## Minimum direct gap across crystals of three elements: a screening study

Which of the 11 crystals of three elements reaches a minimum direct gap of 3.9 eV, within 0.1 eV? To answer this, mBJ calculations in VASP are run for one candidate at a time. Relaxation of the crystal structures had been done beforehand with PBE.

Already known for all candidates, the mean atomic mass is listed below.

```
candidate     structure  mean atomic mass (u)
Si2PbC3            Imm2                  49.9
AlIn5P6              Pm                  65.6
NaBeAs     half-Heusler                  35.6
AlCoO3              R-3                  26.8
Sr4N2O           I4/mmm                  56.4
AlAuO2         P6_3/mmc                  64.0
ZrSiO4               P2                  30.6
Al2InN3           P-3m1                  35.1
SiGeS4              I-4                  38.2
HgZnTe2             R3m                 130.3
Ge2Sb2S5             Cm                  61.0
```

Among crystals of three elements, a higher mean atomic mass has mostly gone with a smaller minimum direct gap in earlier results. The choice of candidates follows this trend.

1. The search opens with AlAuO2, which gives 2.8 eV.
2. This is too low, so a crystal with a lower mean atomic mass is next: SiGeS4, with 38.2 u. It gives 3.3 eV.
3. Too low. Next comes AlCoO3, whose mean atomic mass is lower, at 26.8 u, and its result is 3.9 eV.

This meets the target: AlCoO3 gives 3.9 eV, after three runs in all.